**Controlling the mean nearest-neighbour distance of InNi2Sb (P2_1) through the pressure**

Which pressure brings the mean nearest-neighbour distance of InNi2Sb (P2_1) to 2.59 Å, within 0.01 Å, was established by successive PBE calculations with VASP. Only the settings 0, 4, 8 and 16 GPa can be examined, as the runs are restricted to these values.

The search begins at 16 GPa, where the value is 2.53 Å. Because pressure usually brings the atoms closer together, a result that is too low points to the side of the range where 8 GPa lies, and the run at that setting gave 2.57 Å. The straight line connecting the two latest results crosses the target at about 4.0 GPa, and the nearest available choice, 4 GPa, gives 2.59 Å. This is close enough to the target of 2.59 Å, and the search ended after three runs.